The aim of this search is to find the biaxial strain in the (001) plane at which the band gap of KNbO3 (cubic perovskite) reaches 1.431 eV, within 0.010 eV. Each run is a PBEsol calculation in VASP. Only the settings -2, -1, 0, +1 and +2 % can be computed.

The starting point is 0 %, and the result there is 1.507 eV. That is higher than needed. To find out which way to go, a second run is made at +2 %, with the result 1.408 eV. The target falls between the results for 0 % and +2 %, so a setting between them is chosen next: +1 %, which gives 1.457 eV. The target of 1.431 eV lies between the results for +1 % and +2 %, which are neighbouring settings, but neither result is within the tolerance. The closest is +2 %, with 1.408 eV. A straight line between the two results reaches the target at about +1.5 %.